Aim of this series: the biaxial strain in the (0001) plane giving ZnCdO2 (P3m1) an in-plane stress of 1.9 GPa within 0.2 GPa, found from runs with PET-OMat-S+D3(BJ) in UPET. Runs were possible only at -1.5, -0.75, +0.75 and +1.5 %.

The first run, at −1.5 %, gave −2.2 GPa. Since the value was too low and more stretching needs more tensile stress, the setting was moved to +0.75 %. That run gave 1.0 GPa. Fitting a straight line to the last two runs gave about +1.38 %. The closest setting on hand, +1.5 %, was run next and gave 2.0 GPa. The result lay within the tolerance, so the search stopped there.